The thickness of a film with (100) faces is sought at which the mean nearest-neighbour distance of TaW (Cmmm) reaches 2.6737 Å, within 0.0040 Å. This is answered by calculations with r2SCAN in the unnamed plane-wave code. Calculations can be carried out at 4.8, 8, 11.2 and 14.4 Å, and at no other settings.

The search is started at 14.4 Å. The result is 2.7226 Å.

Too high a value was returned by the first run. That run had been made at an extreme setting. For this reason the remaining candidates all lie on one side, and 8 Å is taken next. The result is 2.6735 Å.

This lies within the tolerance of the target. The search is finished after two runs.